Which biaxial strain in the (10-10) plane gives Hf (hcp) a mean nearest-neighbour distance of 3.0631 Å, within 0.0030 Å? We find out by calculation with PET-OMAD-S in UPET 0.3.1. Only the settings -1.5, -0.75, 0, +0.75 and +1.5 % are open to us.

The search starts at 0 %, which gives 3.0940 Å.

At this point the value is too high. A known fact helps here: stretching a crystal usually moves its atoms apart. It points the search toward -0.75 %. The value for -0.75 % is 3.0774 Å.

A linear estimate from the last two runs points to about -1.40 %. The closest setting we can use is -1.5 %. The result there is 3.0611 Å.

That result is close enough to the target of 3.0631 Å. The search stops here.